Target: a volume per atom of 17.73 Å³, within 0.50 Å³, among 10 crystals of four elements. Each candidate is calculated in turn with GFN1-xTB in tblite.

The mean atomic mass of each candidate is already known and is listed below.

| candidate | mean atomic mass (u) |
|---|---|
| GaIn3AsN3 (Pm) | 66.4 |
| Al2Ga6SbAs7 (P3m1) | 69.9 |
| TaMo3Se3S5 (Pm) | 72.2 |
| Si9Ge2PbC12 (P3m1) | 31.2 |
| Si6GeSnC8 (Cm) | 28.5 |
| Ga2In3As2P3 (Cm) | 72.7 |
| ScGa6InN8 (P-42m) | 43.1 |
| TaSi3Ge2C2 (Cm) | 54.3 |
| GaIn6As6P (R3m) | 88.5 |
| Ga5InSbN5 (P3m1) | 54.6 |

Among crystals of four elements, a higher mean atomic mass has mostly gone with a larger volume per atom in earlier results. The choice is guided by this.

A first calculation, for ScGa6InN8, gives 12.76 Å³. Too low. Next comes Ga5InSbN5, whose mean atomic mass is higher (54.6 u). Result: 15.00 Å³. A linear estimate from the last two results places the target near a mean atomic mass of 68.6 u. The closest remaining candidate, Al2Ga6SbAs7 at 69.9 u, gives 24.01 Å³. Too high. Next comes GaIn3AsN3, whose mean atomic mass is lower (66.4 u). Result: 17.95 Å³. The target of 17.73 Å³ is met by this crystal. The search is complete after four runs.